### Searching crystals of three elements for a target density

Among 13 crystals of three elements, one is sought whose density is 4.4 g/cm³ within 0.3 g/cm³. Calculations with PBEsol in VASP 6.6.1 are run on one candidate after another. The mean atomic mass of each candidate is known in advance and listed here.

```json
[
  {"candidate": "Mg2TiO4 (Imma)", "mean atomic mass (u)": 22.92},
  {"candidate": "Cd2AgAu (Heusler)", "mean atomic mass (u)": 132.41},
  {"candidate": "Ga2HgS4 (Ama2)", "mean atomic mass (u)": 66.90},
  {"candidate": "Cs2LiTe3 (Cmcm)", "mean atomic mass (u)": 109.26},
  {"candidate": "RhIr3O8 (Cmmm)", "mean atomic mass (u)": 67.30},
  {"candidate": "ZnAl2O4 (I4/mmm)", "mean atomic mass (u)": 26.19},
  {"candidate": "TlFe3Te3 (P6_3/m)", "mean atomic mass (u)": 107.82},
  {"candidate": "TiTaN (P3m1)", "mean atomic mass (u)": 80.94},
  {"candidate": "SiPb2Se4 (P2_1/c)", "mean atomic mass (u)": 108.34},
  {"candidate": "ZrSi5N8 (F-43m)", "mean atomic mass (u)": 24.55},
  {"candidate": "NiPdSi (P6_3/mmc)", "mean atomic mass (u)": 64.40},
  {"candidate": "LiSc2Pt (Heusler)", "mean atomic mass (u)": 72.98},
  {"candidate": "La3Pt3Sb4 (I-43d)", "mean atomic mass (u)": 148.90}
]
```

Earlier results for crystals of three elements show that those with a higher mean atomic mass mostly have a higher density. We use this to choose the next candidate.

Candidate one is Ga2HgS4, which gives 5.0 g/cm³.

That is too high, so next is a crystal with a lower mean atomic mass. This is NiPdSi, at 64.40 u, and it gives 8.8 g/cm³.

The result for NiPdSi moved away from the target, against the rule of thumb. So the mean atomic mass is not all that counts. Since the result is too high, we turn to Mg2TiO4, which has a lower mean atomic mass (22.92 u). It gives 3.6 g/cm³.

The linear estimate is a mean atomic mass of about 29.30 u. ZnAl2O4, whose mean atomic mass is 26.19 u, comes nearest and gives 4.2 g/cm³.

This is the one. No further candidates are needed.